### Finding the biaxial strain in the (10-10) plane that gives SiO2 (P6_322) a chosen minimum direct gap

We want the minimum direct gap of SiO2 (P6_322) at 5.437 eV, within 0.010 eV. Calculations with WC in Quantum ESPRESSO tell us which biaxial strain in the (10-10) plane achieves this. PBE supplies the relaxed structures on which these calculations rest. Runs are available at -1.2, 0, +1.2 and +2.4 % and at no other setting, so the answer must be one of these.

A first calculation at 0 % gives 5.595 eV.

The value lies above the target. A single run gives no direction, so we add a second run at -1.2 %, which gives 5.642 eV.

The value drifts the wrong way, so we switch to the other side with +1.2 % and obtain 5.545 eV.

The last step goes the right way but not far enough, so we move on to +2.4 %. It gives 5.442 eV.

With this value inside the tolerance, the search is complete after four runs.